At which pressure does GaInAsN (R3m) reach a change in volume per atom of −3.5 %, within 0.2 %? We answer that by running rVV10 calculations in the unnamed code. We can only run it at 1, 2, 3 and 4 GPa, so those are the settings to pick from.

Our first run is at 4 GPa, and it comes out at −6.4 %. Here the first run already used the outermost setting and landed too low. With only one side left to try, we take 2 GPa, and the result is −3.6 %. That's within the tolerance of the target, so we can stop here.